Determination of the biaxial strain in the (001) plane at which TaC (rock salt) attains a specified in-plane stress

At which biaxial strain in the (001) plane does the in-plane stress of TaC (rock salt) come to -15.2 GPa, to within 1.0 GPa? This is answered here by r2SCAN calculations using VASP. No settings other than -1.6, -0.8, +0.8 and +1.6 % are available for runs.

A first calculation is made at -0.8 %, with the result -7.3 GPa. Because more stretching needs more tensile stress, a value that is too high indicates on which side the search should continue. Accordingly, -1.6 % is tried next, and -15.4 GPa is obtained. With this result inside the tolerance, the search is complete after two runs.